Using MACE-MPA-0 in MACE, we calculate the longitudinal speed of sound of 11 crystals that contain iron one by one until a value of 4.942 km/s, within 0.060 km/s, is found.

Values of mean nearest-neighbour distance for all candidates, known from earlier calculations, are collected in the table below.

```
candidate           mean nearest-neighbour distance (Å)
Fe3Co2Ni (P4/mmm)                                  2.47
CrFeO3 (R3c)                                       1.99
Fe2PdIr (P4/mmm)                                   2.66
Sc3Zr3FeTe2 (Amm2)                                 2.83
ZrAlFe4 (Pmma)                                     2.51
Cr3Fe3Sn2 (P-6m2)                                  2.42
Mn2FeCo2 (I4/mmm)                                  2.41
Fe3Ni4Pt (P4/mmm)                                  2.53
FeCo2Ni (P4/mmm)                                   2.51
FeCo3 (Cu3Au type)                                 2.52
Fe5Rh4Ir (P4/m)                                    2.61
```

Earlier results for crystals that contain iron link a larger mean nearest-neighbour distance to a lower longitudinal speed of sound in most cases, and the candidates are chosen accordingly.

For CrFeO3, the first candidate, the longitudinal speed of sound comes out as 6.885 km/s.

This is above the target, so a crystal with a larger mean nearest-neighbour distance is next: FeCo3, with 2.52 Å. It gives 4.949 km/s.

With a result matching 4.942 km/s, this crystal is the one sought, identified after two runs.